Finding the biaxial strain in the (11-20) plane that gives Ni (hcp) a chosen volume per atom

At what biaxial strain in the (11-20) plane does the volume per atom of Ni (hcp) reach 10.84 Å³, to within 0.01 Å³? We answer this with calculations using ADP in LAMMPS 22 Jul 2025. Only the settings -2.4, -1.6, -0.8 and 0 % are open to calculation, and no values in between can be tried.

At 0 %, the starting point, the result is 10.95 Å³.

So far the value is too high. Physics gives a clear hint here: stretching a crystal usually gives it more volume. Following that hint, we move to -0.8 % and obtain 10.84 Å³.

The search is finished, since this value is close enough to 10.84 Å³. It took two runs.